Which of 11 crystals that contain tellurium has a longitudinal speed of sound of 3.138 km/s, to within 0.020 km/s, is determined by calculating one candidate after another with bond-order in LAMMPS. The mean atomic mass of each candidate is already known and is listed in the following table.

```
candidate           mean atomic mass (u)
ZnCdTe2 (R3m)                      108.2
ZnTe (wurtzite)                     96.5
ZnCdTe2 (P-4m2)                    108.2
Cd6TeSe5 (R3)                       99.7
Cd2TeSe (Pmn2_1)                   107.8
Cd2TeSe (R3m)                      107.8
ZnCd4Te5 (R3m)                     115.3
CdTe (P3_121)                      120.0
Zn3CdTe4 (P-43m)                   102.4
Zn2CdTe3 (C222_1)                  104.3
CdTe (zinc blende)                 120.0
```

Earlier results for crystals that contain tellurium show that those with a higher mean atomic mass mostly have a lower longitudinal speed of sound. This was used to guide the choice of candidates.

For ZnTe, the first candidate, the longitudinal speed of sound is calculated to be 3.867 km/s. With the result above the target, CdTe (zinc blende) is selected next for its higher mean atomic mass of 120.0 u. This yields 3.149 km/s. This crystal is thus the one sought, and no further candidates were calculated. In total, two runs were made.